### Identifying a crystal of suitable Young's modulus among crystals that contain vanadium

The search covers 8 crystals that contain vanadium and seeks a Young's modulus of 142.9 GPa, within 20.0 GPa. The Young's modulus of each candidate is calculated separately with PET-OMAD-S in UPET 0.3.1.

The following table reports the volume per atom of each candidate from earlier calculations.

| candidate | volume per atom (Å³) |
|---|---|
| NbVN2 (P-6m2) | 9.578 |
| VN (NiAs type) | 8.399 |
| ScVNO (R3m) | 9.683 |
| NbVSi (P3m1) | 15.566 |
| VWAsC (R3m) | 12.536 |
| VW3Si4 (Pmm2) | 14.210 |
| VW3Si6Ge2 (C2/m) | 13.571 |
| V3Al2WC2 (P3m1) | 12.073 |

Within crystals that contain vanadium, earlier results link a larger volume per atom to a smaller value of Young's modulus in most cases. The candidates are chosen accordingly.

The search starts with VN, whose Young's modulus comes out as 560.7 GPa. Too high a value calls for a larger volume per atom, so VW3Si4 (14.210 Å³) follows. It gives 236.2 GPa. To bring the value down, the next candidate is NbVSi, with a larger volume per atom of 15.566 Å³. Its result is 92.3 GPa. The search ends without a match. According to the results obtained and the rule guiding the search, the wanted crystal should have a volume per atom between 14.210 Å³ and 15.566 Å³, yet no candidate still untried falls in this range. The nearest value, 92.3 GPa, belongs to NbVSi.